At which share of Nb replaced by V does the volume per atom of TaNbN2 (P321) reach 10.5 Å³, within 0.1 Å³? This section answers the question with PBEsol calculations in Quantum ESPRESSO. Keep in mind that the settings are fixed in advance. Only 0, 33.3, 66.7 and 100 % can be used.

At 33.3 %, the first run gives a value of 10.9 Å³.

This is too high, and a single run does not show which way to go. So a second run is made at 66.7 %. It gives 10.5 Å³. The run at 66.7 % gives 10.5 Å³, which is close enough to 10.5 Å³. In total, the search took two runs.